**Co5Cu2Ag (Pm): reaching a set density by adjusting biaxial strain in the (100) plane**

This part concerns Co5Cu2Ag (Pm). Using EAM calculations in LAMMPS, I search for the biaxial strain in the (100) plane at which its density is 8.899 g/cm³, give or take 0.010 g/cm³. My runs are restricted to -0.8, 0, +0.8 and +1.6 %.

My first calculation was at 0 %. The result is 9.032 g/cm³. The value so far was too high. Since stretching a crystal usually lowers its density, I moved to +1.6 %, on the side this points to, and obtained 8.899 g/cm³. This is within the tolerance, so I stopped the search after two runs.